Search among crystals of space group Cm for a target band gap

This section searches 13 crystals of space group Cm for a band gap of 2.1 eV, within 0.1 eV. Calculations are done individually with the unnamed plane-wave code, using PBE. Candidates and their known mean atomic masses:

\begin{tabular}{lr}
\hline
candidate & mean atomic mass (u) \\
\hline
Sc2Ta2AgAu & 126 \\
Ga6SbAs3N2 & 66 \\
AlGa2N3 & 35 \\
YGa3N4 & 44 \\
Sc2AlGaInN5 & 37 \\
MnZn5O6 & 40 \\
Zn3CdHgPbSe6 & 99 \\
Ge2SnTe2S & 92 \\
KBaAl2Au2 & 104 \\
Cd3Te2Se & 112 \\
Al3Cu4PtRu4 & 78 \\
SiC11 & 13 \\
Zn3CdTe2SeS & 84 \\
\hline
\end{tabular}

Earlier results for crystals of space group Cm show that those with a higher mean atomic mass mostly have a smaller band gap. This guides the choice of candidates.

For KBaAl2Au2, the first candidate, the calculated band gap is 0.0 eV.

Since the value is below the target, SiC11 is chosen next for its lower mean atomic mass of 13 u. It yields 2.1 eV.

The result matches the target, which identifies this crystal as the one sought and ends the search.